You vary the biaxial strain in the (0001) plane for AlCuTe2 (P3m1) until its density comes to 5.570 g/cm³ within 0.008 g/cm³. The calculations run in GPAW 26.7.0 with LDA. Only the settings -1, -0.5, 0, +0.5 and +1 % are available for runs.

At 0 %, the first calculation yields 5.493 g/cm³.
So far the result is too low. We know that stretching a crystal usually lowers its density. This tells us which side to search, and the next run uses -1 %, which gives 5.571 g/cm³.
This lies within the tolerance, so the search stops.
Exactly 5.570 g/cm³ corresponds to about -0.987 %, interpolated between the runs.